**Solution: choosing the biaxial strain in the (0001) plane that gives Ti2NbN3 (P-3m1) its wanted mean nearest-neighbour distance**

For Ti2NbN3 (P-3m1), find the biaxial strain in the (0001) plane at which the mean nearest-neighbour distance comes to 2.131 Å within 0.001 Å. Each run is a calculation with PBE in Quantum ESPRESSO. Results can be obtained for -1.5, -1, -0.5 and 0 %, and for no other settings.

At 0 %, the first run gives 2.136 Å.

Here the value is too high. It is known that stretching a crystal usually moves its atoms apart, so −0.5 % is chosen next. The run gives 2.131 Å. Here the result meets the target of 2.131 Å within the tolerance, and the search is finished.